The task is to identify which of 12 crystals of space group C2/m that contain sulfur has a maximum zone-centre phonon frequency without LO shift of 156 cm⁻¹ within 9 cm⁻¹. Candidates are calculated one after another with MACE-MPA-0, using MACE 0.3.16. For each candidate, the volume per atom has been obtained in earlier calculations. These values are collected in the table below.

```
candidate,volume per atom (Å³)
Cd4Te2SeS,25.5
InAuS2,21.3
Ge4TeSeS2,22.4
Ge5Se3S2,21.7
Sn4Te2SeS,29.5
Cd4TeSeS2,23.5
GaAuS2,19.1
VWSn2S8,22.0
Pb4Te2SeS,32.0
NbCuS3,20.5
AlInS3,21.5
AlAuS2,18.2
```

For crystals of space group C2/m that contain sulfur, a larger volume per atom has been found in earlier results to go mostly with a lower maximum zone-centre phonon frequency without LO shift, and the selection was guided accordingly.

The calculation for GaAuS2, chosen as the first candidate, gives 273 cm⁻¹. Since the value is too high, the search moves to a larger volume per atom. For Cd4TeSeS2, with 23.5 Å³, 208 cm⁻¹ is obtained. From a linear estimate, a volume per atom of about 27.0 Å³ is expected to give the target. The calculation is therefore performed for Cd4Te2SeS (25.5 Å³), the closest remaining candidate, giving 160 cm⁻¹. As this value lies within the tolerance of the target, the search among the crystals was concluded with this candidate.